### Locating a crystal of required estimated Vickers hardness among crystals of space group P-43m

A crystal is sought among 10 crystals of space group P-43m whose estimated Vickers hardness lies within 0.4 GPa of 14.1 GPa. The candidates are calculated in turn with SevenNet-l3i5, run in SevenNet 0.13.0.

Earlier calculations give the following values of mean nearest-neighbour distance for the candidates.

```
candidate  mean nearest-neighbour distance (Å)
Al3BP4                                    2.13
Al3InN4                                   1.95
SiSn3C4                                   2.03
Si4Ge3C                                   2.13
In4As3P                                   2.63
Ga3InN4                                   2.01
B4PN3                                     1.64
In4P3N                                    2.37
GaIn3Sb4                                  2.78
In4AsP3                                   2.60
```

For crystals of space group P-43m, earlier results suggest that a larger mean nearest-neighbour distance usually comes with a lower estimated Vickers hardness, so the choice follows that trend.

First, SiSn3C4 is calculated, with an estimated Vickers hardness of 11.9 GPa. The last value is too low. Choosing a smaller mean nearest-neighbour distance leads to Al3InN4, with a mean nearest-neighbour distance of 1.95 Å, which gives 14.2 GPa. Its result lies within the tolerance, so this is the crystal that was looked for.